# The share of Al replaced by Ti at which AlN (rock salt) reaches a desired entropy at 298 K

To find where the entropy at 298 K of AlN (rock salt) comes to 12.1 J/(K·mol of atoms), within 0.2 J/(K·mol of atoms), we vary the share of Al replaced by Ti and calculate each setting with PBEsol in Quantum ESPRESSO. We can compute the crystal only at 0, 25, 50, 75 and 100 %.

Starting at 75 %, we get 14.5 J/(K·mol of atoms). We are above the target but cannot yet tell which way to move, so the next run uses 50 % and returns 13.2 J/(K·mol of atoms). A linear estimate places the target around 29 %. We take the nearest setting, 25 %, and obtain 12.0 J/(K·mol of atoms). This one is within the tolerance, and the search finishes.